# Biaxial strain in the (110) plane and the mean nearest-neighbour distance of Sc2AlN3 (I4/mmm)

The search described here concerns the biaxial strain in the (110) plane at which the mean nearest-neighbour distance of Sc2AlN3 (I4/mmm) attains 2.114 Å, allowing a deviation of 0.004 Å. It relies on calculations with LDA, run in VASP 6.6.1. Calculations can be performed only at the following settings: -2.4, -1.2, 0, +1.2 and +2.4 %.

An initial calculation at 0 % yields 2.080 Å.

It is known that stretching a crystal usually moves its atoms apart. As the value at this stage is too low, the search proceeds to +2.4 %, which gives 2.122 Å.

The target lies between the results at 0 % and +2.4 %. The next run is therefore made at +1.2 %, between these two settings, and gives 2.101 Å.

No available setting reproduces the target of 2.114 Å within the tolerance. It lies between the results for the neighbouring settings +1.2 % and +2.4 %, of which +2.4 % comes closer, giving 2.122 Å. A straight line through the two results reaches the target at approximately +1.9 %.